# Search for the biaxial strain in the (010) plane that gives Ti2Ni2SiGe (P2_1/m) the wanted density

Using VASP with PBEsol, a series of runs for Ti2Ni2SiGe (P2_1/m) was made to locate the biaxial strain in the (010) plane that gives a density of 6.67 g/cm³ to within 0.01 g/cm³. Only the settings -1, -0.5, 0, +0.5 and +1 % were accessible in the calculations.

The first run, at +0.5 %, gives 6.57 g/cm³. The value obtained so far is too low. Since stretching a crystal usually lowers its density, the next run uses −0.5 %, which gives 6.64 g/cm³. From a straight line through the two most recent results, the target should be met at roughly −0.93 %. At −1 %, the nearest available setting, the result is 6.67 g/cm³. That is close enough to 6.67 g/cm³, and the search concludes after three runs.